Search over strain along [0001] under uniaxial stress for VInC2 (P3m1): the uniaxial stress should come to 2.832 GPa within 0.300 GPa. Calculations: PBE, Quantum ESPRESSO. Runs are limited to -2, -1, +1 and +2 %.

Run 1 at -2 % yields -3.408 GPa.
The value so far is too low. Since more stretching needs more tensile stress, the next setting is -1 %, which gives -1.689 GPa.
On a straight line through the last two runs, the target falls at about +1.6 %. The run at +2 %, closest to that, gives 3.006 GPa.
That is near enough to 2.832 GPa, so the search ends after three runs.

All runs described above are listed below in the order in which they were made.

| strain (%) | uniaxial stress (GPa) |
|---|---|
| -2 | -3.408 |
| -1 | -1.689 |
| 2 | 3.006 |